We used VASP 6.6.1 with optB86b-vdW to work out which pressure gave AgIrW2 (Pmm2) a Fermi velocity of 4.017 ×10⁵ m/s, allowing 0.007 ×10⁵ m/s either way. Only the settings 0, 3, 6 and 12 GPa are admissible for the calculations.

We opened with a run at 0 GPa. It returned 3.938 ×10⁵ m/s. That first run, at the outermost setting, gave a value that was too low. Nothing lay past it, so we went the other way to 3 GPa, and the result was 3.978 ×10⁵ m/s. A straight line through the last two runs reached the target at about 5.9 GPa. The nearest setting available was 6 GPa, and it gave 4.016 ×10⁵ m/s. That landed within the tolerance, which ended the search.